## A target minimum direct gap among crystals of space group R-3m that contain iodine

The task is to find, among 9 crystals of space group R-3m that contain iodine, a crystal with a minimum direct gap of 3.398 eV, to within 0.070 eV. Each candidate is calculated separately with GLLB-SC in GPAW 26.7.0. A different method, PBEsol, was used to relax the structures first. We start from what is known. The following table lists the mean atomic mass of each candidate.

```
candidate	mean atomic mass (u)
Ba2PI	108.1
Sr2IN	79.0
Ca2PI	59.5
Sr2PI	83.3
KLiI2O8	35.7
Ca2IN	55.3
Ca2AsI	70.5
Mg2PI	51.6
Sr2BIN2	56.8
```

We can make use of earlier results for crystals of space group R-3m that contain iodine. In those, the mean atomic mass and the minimum direct gap mostly move in opposite directions, so a higher mean atomic mass points to a smaller minimum direct gap.

1. First in line is Sr2IN. The calculated minimum direct gap is 4.146 eV.
2. The value is above the target. We therefore choose Ba2PI, which has a higher mean atomic mass of 108.1 u, and obtain 2.799 eV.
3. We are below the target, so the next crystal should have a lower mean atomic mass. Sr2PI fits, with 83.3 u, and gives 3.395 eV.

That value is near enough to the target, and we stop here with this crystal.